I searched 11 crystals of space group Pmmm for a maximum zone-centre phonon frequency without LO shift of 213.6 cm⁻¹ within 10.0 cm⁻¹. The maximum zone-centre phonon frequency without LO shift of each candidate was computed individually with PET-MAD-S 1.6 in UPET.

Earlier calculations provide the following values of the volume per atom for the candidates.

| candidate | volume per atom (Å³) |
|---|---|
| ZrPb3F10 | 14.00 |
| Zr2NbVSi4 | 16.29 |
| AgPtW3Mo3 | 15.64 |
| In3AuP4 | 20.78 |
| HfPb3F10 | 13.95 |
| TiPb3F10 | 13.48 |
| TaNbMo2Si4 | 15.01 |
| Hg3SnTe2Se2 | 26.95 |
| Ti2NbVSi4 | 14.33 |
| CsPbIF2 | 31.31 |
| Ta2NbAl12W | 15.44 |

In earlier results for crystals of space group Pmmm, those with a larger volume per atom mostly had a lower maximum zone-centre phonon frequency without LO shift. I relied on this when choosing the next candidate.

I began with TaNbMo2Si4, which gave 382.0 cm⁻¹. The value was too high. In3AuP4 has a larger volume per atom (20.78 Å³) and gave 207.9 cm⁻¹. This crystal is the one that was sought, and the search ended after two runs.